Reaching a target mean nearest-neighbour distance in Nb2WCN2 (Amm2) by varying the thickness of a film with (010) faces

We want the thickness of a film with (010) faces at which Nb2WCN2 (Amm2) has a mean nearest-neighbour distance of 2.177 Å. A deviation of up to 0.003 Å is acceptable. The calculations use PBE in VASP. Only the settings 4.4, 8.9, 13.3 and 17.7 Å are open to us.

We begin at 8.9 Å. The result is 2.161 Å. The value lies below the target. One point does not fix the direction. So we try 4.4 Å next, which gives 2.127 Å.

We moved in the wrong direction. The next setting, 13.3 Å, lies on the other side. The result is 2.178 Å. That result is close enough to the target of 2.177 Å. The search stops here.